The target is a volume per atom of 9.494 Å³ ± 0.020 Å³ for LiNbO2 (P6_3/mmc). The biaxial strain in the (0001) plane is varied, and each setting is evaluated with WC in SIESTA. Runs can be carried out at -0.5, 0, +0.5 and +1 % and at no other settings.

The search was started at 0 %, where a value of 9.530 Å³ was obtained. As the result is too high and stretching a crystal usually gives it more volume, the search was moved accordingly. With −0.5 %, 9.447 Å³ was obtained. Neither −0.5 % nor 0 % gives a result within the tolerance of the target, although 9.494 Å³ lies between the two. No further settings are available between them. The best result is 9.530 Å³, obtained with 0 %, and the target corresponds to about −0.22 % on a straight line between the two results.